# Tuning the volume per atom of Ge2SnTe3 (P-3m1) by varying the strain along [11-20] under uniaxial stress

The aim was a volume per atom of 27.66 Å³ for Ge2SnTe3 (P-3m1), within 0.03 Å³, by varying the strain along [11-20] under uniaxial stress. Calculations used PBEsol in GPAW. Only 0, +1.5, +3 and +4.5 % are available as settings for the runs.

We started at 0 %. This gives 27.27 Å³.

The current result is too low. Because stretching a crystal usually gives it more volume, the search moved to +3 %, which gave 27.65 Å³. The target was 27.66 Å³, and this result is within the tolerance. The search ended after two runs.